We determine the pressure at which the Fermi velocity of Ni3Pd (Fm-3m) reaches 2.448 ×10⁵ m/s, within 0.004 ×10⁵ m/s, using PBE calculations in VASP. Calculations are available only at 0, 2.5, 5 and 7.5 GPa.

Starting at 0 GPa, we obtain 2.420 ×10⁵ m/s. Because the first run, at the end of the range, produced a value below the target, the search continued on the only side left. The run at 2.5 GPa gave 2.449 ×10⁵ m/s. The target of 2.448 ×10⁵ m/s is thus met within the tolerance, and the search stops here. An interpolation between the runs puts the setting for exactly 2.448 ×10⁵ m/s at about 2.41 GPa.